At which pressure does the mean nearest-neighbour distance of LiAlSn2P4 (I-4) reach 2.379 Å, within 0.004 Å? Calculations with PBE+D3(BJ) in VASP answer this. At settings other than 0, 1.5, 3 and 6 GPa, no runs can be done.

The search begins at 0 GPa, with a result of 2.411 Å. So far the result is too high. Because pressure usually brings the atoms closer together, the search turns to 3 GPa. The run there gives 2.365 Å. Drawing a straight line through the last two points puts the target near 2.1 GPa, so 1.5 GPa comes next and gives 2.387 Å. The search ends without a match. Results for 1.5 GPa and 3 GPa, which are neighbours among the available settings, lie on either side of 2.379 Å, yet both fall outside the tolerance. The nearer one is 1.5 GPa, with 2.387 Å. Linear interpolation puts the target at roughly 2.0 GPa.